**Screening crystals of space group Pnma for a target band gap**

Which of 16 crystals of space group Pnma has a band gap of 5.009 eV within 0.200 eV? Band gap is calculated one candidate at a time with PBE in Quantum ESPRESSO 7.5.

Below are the formation energies of all candidates, as calculated earlier.

| candidate | formation energy (eV/atom) |
|---|---|
| LiMnAsO4 | -1.5226 |
| ZrPbS3 | -1.1598 |
| TlAgTe | -0.2138 |
| SrCaSi | -0.3659 |
| MnNiP | -0.5648 |
| CaF2 | -3.8788 |
| LiNbGeO5 | -2.2244 |
| PtGe | -0.4629 |
| TiNiGe | -0.6739 |
| TiSe | -1.1183 |
| PdSi | -0.5247 |
| MgTiN2 | -1.3077 |
| CoMoSi | -0.4663 |
| Pt2Ge | -0.3406 |
| Li2HIO | -1.4997 |
| BaCl2 | -2.6051 |

Earlier results for crystals of space group Pnma show that a higher formation energy mostly goes with a smaller band gap. This guides the choice of candidates.

First candidate: PdSi, 0.000 eV. Since the target is undershot, the next candidate is BaCl2, whose formation energy is lower at -2.6051 eV/atom, and it returns 5.122 eV. This crystal is the one looked for, and the search ends here.